**Screening crystals that contain germanium for a prescribed effective electron mass**

We search 11 crystals that contain germanium for an effective electron mass of 0.449 mₑ, allowing a tolerance of 0.010 mₑ. Each candidate is treated individually with VASP at the r2SCAN+rVV10 level. The crystal structures entering these calculations had been optimized with PBE. Earlier calculations provide the band gap for every candidate, as summarised in the following table.

| candidate | structure | band gap (eV) |
|---|---|---|
| Mg2SiGeO6 | R3 | 5.1 |
| Si3GeO8 | P3 | 5.0 |
| Mg2GeSnO6 | R3 | 3.6 |
| ZrTiGe2O6 | Amm2 | 1.8 |
| GeO2 | P6_322 | 3.5 |
| SiGe3O8 | P3 | 3.9 |
| SiGeSn2O8 | Pm | 1.8 |
| SiGeO4 | C222_1 | 4.9 |
| Hf2GeN4 | I-42d | 2.1 |
| Mg2Ge3O8 | P6_3mc | 3.1 |
| SiGeO4 | P6_3 | 4.6 |

Among crystals that contain germanium, previous calculations indicate that a larger band gap generally accompanies a larger effective electron mass, and the selection is made accordingly. The initial candidate, SiGeSn2O8, returns an effective electron mass of 0.239 mₑ. This result is too low, so a crystal with a larger band gap is chosen next: SiGe3O8, with a band gap of 3.9 eV. It gives 0.507 mₑ. A linear estimate from the two most recent results suggests a band gap of approximately 3.4 eV. The nearest remaining candidate is GeO2, with 3.5 eV, which yields 0.446 mₑ. With this result, the desired crystal has been found after three runs in total.